Exercise: at which pressure does the volume per atom of ZrHfCl8 (P2) reach 21.51 Å³, within 0.30 Å³? We answer this with MACE-MPA-0+D3(BJ) calculations in MACE 0.3.16. Consider only 0, 2, 4 and 8 GPa, since runs at any other setting are not possible here.

The first run, at 2 GPa, gives 25.35 Å³. With the value too high, the next setting is chosen on the side indicated by the fact that pressure lowers the volume per atom. This is 4 GPa, and the result is 23.68 Å³. Drawing a straight line through the last two results puts the target near 6.6 GPa. The closest setting available is 8 GPa. It gives 21.60 Å³. This lies within the tolerance, and the search ends.